Looking through crystals that contain nitrogen for the required mean nearest-neighbour distance

This search covers 10 crystals that contain nitrogen. The target is a mean nearest-neighbour distance of 2.108 Å, with a tolerance of 0.020 Å, and I calculate the candidates singly with r2SCAN in VASP. The following table lists the known mean atomic mass for each candidate.

```
candidate,structure,mean atomic mass (u)
Sc3Al3Ga2N8,P3m1,29
Al4PN3,Pm,23
TaVCN,R-3m,64
Ti3Mo2C2N3,R3m,40
Ta2NbN3,P-6,83
ScB3N4,Amm2,17
CaMgNF,I-4m2,24
AlB3N4,P-43m,14
La2HfSe2N2,P-6m2,92
Sn2PN3,P2_1,52
```

For crystals that contain nitrogen, the mean nearest-neighbour distance is mostly larger where the mean atomic mass is higher, according to earlier results. This guided my choice.

I started with La2HfSe2N2. Its mean nearest-neighbour distance comes out as 2.525 Å. Above target, so the next candidate is Sn2PN3, with a lower mean atomic mass of 52 u. It gives 1.787 Å. A straight line through the last two results puts the target at a mean atomic mass of about 69 u. Of the remaining candidates, TaVCN comes nearest (64 u), and it gives 2.115 Å. This is the crystal I was looking for, so the search ends after three runs.